Crystals of space group I4/mmm screened by mean nearest-neighbour distance

We search 14 crystals of space group I4/mmm for a crystal whose mean nearest-neighbour distance is 1.91 Å to within 0.04 Å. Each candidate is calculated separately with LAK, using VASP 6.6.1.

We already have the mean atomic mass for each crystal, as follows.

| candidate | mean atomic mass (u) |
|---|---|
| NbPd3 | 103.0 |
| YRu2Si2 | 69.4 |
| CrN | 33.0 |
| Cs2Cd2Br5Cl | 92.6 |
| TaNb2N3 | 68.1 |
| MoSi2 | 50.7 |
| In2TeO2 | 77.8 |
| Bi2SO2 | 96.4 |
| KC2 | 21.0 |
| TiH2 | 16.6 |
| Pb4TeSe2S | 143.3 |
| ZrFe2Si2 | 51.8 |
| TiSi2 | 34.7 |
| YNi2Si2 | 52.5 |

Among crystals of space group I4/mmm, a higher mean atomic mass has mostly gone with a larger mean nearest-neighbour distance in earlier results. This guides which candidate to try next.

First, YRu2Si2 is calculated, with a result of 2.54 Å. The value is too high. TiH2, whose mean atomic mass is lower at 16.6 u, comes next and gives 1.92 Å. That is within the tolerance, so the search ends with this crystal.